Using GPAW with PBEsol, runs for GeBiSbTe4 (single layer) at different values of biaxial strain in its plane are made until the film height comes within 0.01 Å of 11.03 Å. We can run at -0.5, 0, +0.5 and +1 %, with nothing in between.

Starting point +1 % yields 10.91 Å. Undershoot on run one, taken at the limit of the settings. Moving inward to 0 %, the value is 11.01 Å. That step went the right way but not far enough, so the next run goes further, to -0.5 %. It gives 11.06 Å. Search ends without a match. The target of 11.03 Å lies between the results for -0.5 % and 0 %, which are neighbouring settings, but neither is within tolerance. Closest is 0 % at 11.01 Å. A straight line between the two results reaches the target at about -0.20 %.